Al2In4Sb3P3 (P3m1): finding the strain along [0001] under uniaxial stress that gives the wanted volume per atom

We look for the strain along [0001] under uniaxial stress at which the volume per atom of Al2In4Sb3P3 (P3m1) reaches 29.21 Å³, within 0.02 Å³, and answer this with MACE-MPA-0 calculations in MACE. At present the workflow accepts just the settings 0, +0.75, +1.5 and +2.25 %.

Our first run uses 0 % and returns 29.11 Å³. The last run leaves the value too low. It is known that stretching a crystal usually gives it more volume. Accordingly, the next run takes +1.5 %, giving 29.31 Å³. Drawing a straight line through the last two results, we expect the target at about +0.75 %. The closest setting we can use is +0.75 %, which gives 29.21 Å³. That meets the tolerance, and the search for 29.21 Å³ ends here.